### Screening crystals of space group Cmmm for a target formation energy

This study searches among 12 crystals of space group Cmmm for one with a formation energy of −0.644 eV/atom, to within 0.050 eV/atom, calculating candidates one by one with PBEsol in VASP. The table below gives the mean nearest-neighbour distance of each candidate, taken from earlier calculations.

\begin{tabular}{lr}
\hline
candidate & mean nearest-neighbour distance (Å) \\
\hline
Fe2Ni5Pt & 2.4680 \\
NbMo5 & 2.7001 \\
Fe2CoNi9 & 2.4540 \\
ZrHf2NbN4 & 2.2332 \\
La2Sc4GaInN8 & 2.2225 \\
Al4NiAgIr2 & 2.5680 \\
YNi4Cu & 2.4531 \\
Y2MgNiAu & 2.7989 \\
CaPt3O6 & 2.0271 \\
AlCuCl4 & 2.3306 \\
MnCo2Pt5 & 2.6748 \\
Al4Sb3P & 2.7953 \\
\hline
\end{tabular}

In earlier results for crystals of space group Cmmm, candidates with a larger mean nearest-neighbour distance have mostly had a higher formation energy. This is used here to narrow the choice. Starting with CaPt3O6, we obtain −1.180 eV/atom. As the result falls short of the target, we turn to a crystal with a larger mean nearest-neighbour distance, namely ZrHf2NbN4 (2.2332 Å), which yields −1.793 eV/atom. Against the rule of thumb, ZrHf2NbN4 gave a value further from the target. The mean nearest-neighbour distance alone does not decide the outcome, and the search goes on. Since the last result is too low, NbMo5 is chosen next for its larger mean nearest-neighbour distance of 2.7001 Å. The calculation gives −0.038 eV/atom. A straight line through the last two results puts the target at a mean nearest-neighbour distance of about 2.5389 Å. Of the crystals left, Al4NiAgIr2 comes nearest (2.5680 Å), and it gives −0.632 eV/atom. The result falls within the tolerance, so this crystal is the one sought, found after four runs.